## Crystals of space group R32: screening for a target longitudinal speed of sound

Target for this search: a longitudinal speed of sound of 8.6 km/s, within 0.1 km/s, among 16 crystals of space group R32. The candidates are calculated one by one with MACE-MPA-0 in MACE.

The candidates and their volume per atom, as obtained in earlier calculations, are as follows.

| candidate | volume per atom (Å³) |
|---|---|
| HfCdO3 | 13.530 |
| GaInO3 | 11.550 |
| Hf2ZnHgO6 | 12.703 |
| NaSr6LiIr2O12 | 14.317 |
| AlIn3O6 | 11.987 |
| PtMo2 | 15.259 |
| Mn6TeSe5 | 20.694 |
| Ta2CuAgO6 | 11.915 |
| GaInS3 | 20.689 |
| BaSc2B2O7 | 18.141 |
| AlGaO3 | 9.334 |
| GaInSe3 | 24.319 |
| IrRu5 | 13.969 |
| Ta2MoN3 | 10.618 |
| ZrCdO3 | 13.909 |
| LiCuBi2O6 | 13.335 |

Previous results for crystals of space group R32 point to an opposing tendency, namely that a larger volume per atom mostly accompanies a lower longitudinal speed of sound. This informs the choice.

First, GaInO3 was calculated, giving 6.3 km/s. Too low. Following the rule of thumb, AlGaO3 was chosen next for its smaller volume per atom of 9.334 Å³, and it gave 8.6 km/s. The result matches the target of 8.6 km/s, so this is the crystal that was looked for. The search took two runs.